## Searching among films with (101) faces that contain silicon for a given surface energy

The task is to find, among 10 films with (101) faces that contain silicon, one whose surface energy is 2.13 J/m² within 0.06 J/m². Candidates are calculated one by one with PET-OMat-S, using UPET 0.3.1.

Earlier calculations give the mean nearest-neighbour distance of each candidate, as listed in the following table.

| candidate | crystal structure | film | mean nearest-neighbour distance (Å) |
|---|---|---|---|
| LaFe2Si2(101) | I4/mmm | 15.0 Å | 2.398 |
| CoNiSi4(101) | P4/mmm | 6.2 Å | 2.295 |
| Ta2Si(101) | I4/mcm | 5.9 Å | 2.567 |
| LaMn2Si2(101) | I4/mmm | 11.3 Å | 2.487 |
| PtSi4(101) | P4/nbm | 5.4 Å | 2.416 |
| NiRuSi4(101) | P4/mmm | 12.8 Å | 2.326 |
| WSi2(101) | I4/mmm | 11.9 Å | 2.583 |
| CeFe2Si2(101) | I4/mmm | 7.3 Å | 2.218 |
| Co2NiSi6(101) | I4/mmm | 7.4 Å | 2.305 |
| Re2Si(101) | I4/mmm | 11.1 Å | 2.527 |

Within films with (101) faces that contain silicon, earlier results show the surface energy mostly rising as the mean nearest-neighbour distance does, so that a larger mean nearest-neighbour distance points to a higher surface energy. This guides the selection.

We begin with PtSi4(101), which gives 0.86 J/m².

This is too low, so a crystal with a larger mean nearest-neighbour distance comes next: WSi2(101), with 2.583 Å. It gives 2.11 J/m².

With this result inside the tolerance, the search among the crystals stops here.